For Zr2Hf2TiN5 (Immm), we search for the biaxial strain in the (010) plane that brings the mean nearest-neighbour distance to 2.201 Å, allowing a deviation of 0.004 Å. All runs use r2SCAN in VASP. Only the following settings are available for runs: -3, -2, -1 and 0 %.

The run at 0 % comes first and gives 2.233 Å. Here stretching a crystal usually moves its atoms apart. With the value so far too high, that places the next run at -2 %, and the result there is 2.188 Å. A straight line through the last two runs reaches the target at about -1.4 %. The nearest available setting is -1 %, which gives 2.210 Å. No setting meets the target of 2.201 Å. Its value lies between the results for the neighbouring settings -2 % and -1 %, but both miss the tolerance. The nearer one is -1 %, which gives 2.210 Å. Interpolating linearly between them, the target would be reached at about -1.4 %.